## Band gap of LuYSi2O7 (C2) as a function of biaxial strain in the (001) plane

This section determines the biaxial strain in the (001) plane at which the band gap of LuYSi2O7 (C2) reaches 4.45 eV, within 0.02 eV. The question is answered by calculations with LDA in GPAW. The crystal structures used in these calculations had previously been relaxed with PBE. For this purpose, computations are limited to the values -1.6, -0.8, 0, +0.8 and +1.6 %.

The first run, at -1.6 %, gives 4.66 eV. The search began at the edge of the range of settings, where the computed value proved too high. All remaining candidates lie on a single side, and among them -0.8 % is examined next, with a result of 4.59 eV.

The last two runs, joined by a straight line, indicate the target at roughly +0.80 %. The closest setting that can be used is +0.8 %, where the result is 4.44 eV. This agrees with the target within the tolerance, so no further calculation is required.